For Ge (P6_3/mmc) I look for the biaxial strain in the (0001) plane that brings the volume per atom to 22.855 Å³ within 0.090 Å³. The runs are PBEsol calculations done in the unnamed code. For this question I am restricted to runs at 0, +1.5, +3 and +4.5 %.

I start at +3 % and obtain 23.971 Å³. With the value too high at this point, I use the fact that stretching a crystal usually gives it more volume. Accordingly I run +1.5 % next, which gives 23.394 Å³. Drawing a straight line through the two latest results, I expect the target at roughly +0.1 %. The nearest setting I can use is 0 %. It gives 22.848 Å³. With this value inside the tolerance, the search is complete after three runs.